Calculations with PBE in VASP 6.6.1 are used to locate the strain along [1-100] under uniaxial stress at which the volume per atom of GaInSb2 (P3m1) equals 32.77 Å³ to within 0.05 Å³. Runs are available only at -3, -1.5, 0, +1.5 and +3 %.

We begin at 0 % and obtain 33.26 Å³. The current value is too high, and stretching a crystal usually gives it more volume. This points to -3 % as the next setting. It gives 32.75 Å³. The result matches the target of 32.77 Å³ within the tolerance, so the search stops after two runs. The exact target of 32.77 Å³ would lie near -2.88 %, judging by interpolation between runs.